### Searching among point defects in crystals that contain hafnium for a given change in volume per atom

Here the question is which crystal among 10 point defects in crystals that contain hafnium reaches a change in volume per atom of 13.02 %, within 0.20 %. We calculate the change in volume per atom candidate by candidate with GFN1-xTB in tblite.

For every candidate the distance to the site's neighbours is known from earlier calculations, and the table below summarises these values.

| candidate | crystal structure | defect | mean distance to neighbours (Å) |
|---|---|---|---|
| HfTi5N6 | C2/m | C-doped, cell of 24 atoms | 2.1310 |
| HfTi3N4 | R-3m | Bi-doped, cell of 32 atoms | 2.3380 |
| HfTi4CN4 | R3m | 8.33% Se | 2.4553 |
| HfTi7N8 | C2/m | 12.5% O | 2.1510 |
| HfTi4N5 | I4/m | 25% Zr | 2.1434 |
| HfTi3C3N | R3m | Bi-doped, cell of 32 atoms | 2.3385 |
| HfTi6N7 | I4/mmm | 14.3% S | 2.6468 |
| HfTi4N4 | I4/m | Bi-doped, cell of 36 atoms | 2.2923 |
| HfTi3CN3 | R3m | Bi-doped, cell of 32 atoms | 2.3341 |
| HfSi5C6 | Pm | N-doped, cell of 24 atoms | 1.9861 |

For point defects in crystals that contain hafnium, earlier results suggest that a larger distance to the site's neighbours mostly goes with a larger change in volume per atom. This trend helps us decide which candidate to try next.

We start with HfTi7N8 with 12.5% O, whose change in volume per atom comes out as 0.67 %.

Too low. A crystal with a larger distance to the site's neighbours should bring us closer, so we try HfTi6N7 with 14.3% S with 2.6468 Å, which gives 12.91 %.

This is the crystal we wanted, found after two runs.